## Finding the biaxial strain in the (001) plane that gives Cd4SeS3 (Cm) a target mean nearest-neighbour distance

This page tracks a search for the biaxial strain in the (001) plane that brings the mean nearest-neighbour distance of Cd4SeS3 (Cm) to 2.5075 Å within 0.0010 Å, with each run done in UPET at the PET-OMAD-S level. Because runs can only be done at -4.5, -3, -1.5 and 0 %, the question has to be settled at one of these settings.

At 0 %, the first calculation yields 2.5369 Å.
Our current value is too high. Physics points the way here: stretching a crystal usually moves its atoms apart. Following that, we moved to −3 % and obtained 2.5166 Å.
Drawing a straight line through the last two results puts the target near −4.3 %, so we run at −4.5 %, the closest setting available, and get 2.5080 Å.
With that, the result sits within the tolerance of the target, and the search closes after three runs.

For reference, all of these runs are collected here in the order in which they were made.

```
strain (%)  mean nearest-neighbour distance (Å)
0                                        2.5369
−3                                       2.5166
−4.5                                     2.5080
```